# Locating the biaxial strain in its plane at which W3MoSe8 (single layer) reaches a target minimum direct gap

Calculations with GFN1-xTB in tblite 0.8.0 determine at which biaxial strain in its plane the minimum direct gap of W3MoSe8 (single layer) comes to 1.45 eV within 0.02 eV. The available settings are limited to 0, +1, +2 and +3 %.

We start at 0 % and obtain 1.83 eV. Since the first run starts from the edge of the range and gives too high a value, the search can only move one way. The run with +1 % follows and gives 1.69 eV.

From a straight line through the two most recent runs, the target lies at roughly +2.7 %. At +3 %, the closest available setting, we find 1.45 eV. The result meets the target of 1.45 eV within the tolerance, so the search stops after three runs.

The next table records the complete sequence of runs described in this section, in the order in which we made them.

| strain (%) | minimum direct gap (eV) |
|---|---|
| 0 | 1.83 |
| 1 | 1.69 |
| 3 | 1.45 |